**Debye temperature of crystals of three elements and selection of a candidate**

The aim is to identify which of 11 crystals of three elements has a Debye temperature of 289 K, within 10 K. The Debye temperature is calculated for one candidate at a time with LDA in VASP. Known values of the mean atomic mass for all candidates are given in the following table.

| candidate | mean atomic mass (u) |
|---|---|
| LiCo2Si (Heusler) | 38.22 |
| CuAgBr2 (P-4m2) | 82.81 |
| HfPtGe (half-Heusler) | 148.73 |
| ZrPtGe (half-Heusler) | 119.64 |
| HfMoSi2 (Pmm2) | 82.65 |
| LiAlTe2 (R-3m) | 72.28 |
| VGaO4 (Cmcm) | 30.78 |
| FeNiS4 (P2/m) | 40.46 |
| Pb2SeS (C2/m) | 131.36 |
| Al4AsP3 (Amm2) | 34.47 |
| Ba2NCl (R-3m) | 81.03 |

For crystals of three elements, earlier results indicate that the Debye temperature is mostly lower where the mean atomic mass is higher. The candidates are chosen on this basis. A first calculation for CuAgBr2 gave a Debye temperature of 130 K. To bring the value up, the next pick had a lower mean atomic mass. It was FeNiS4, whose mean atomic mass was 40.46 u, and the result was 575 K. A straight line through the last two results put the target at a mean atomic mass of about 67.68 u. Of the remaining candidates, LiAlTe2 came nearest (72.28 u) and gave 281 K. This crystal reproduces 289 K within the tolerance and is therefore the one that was looked for.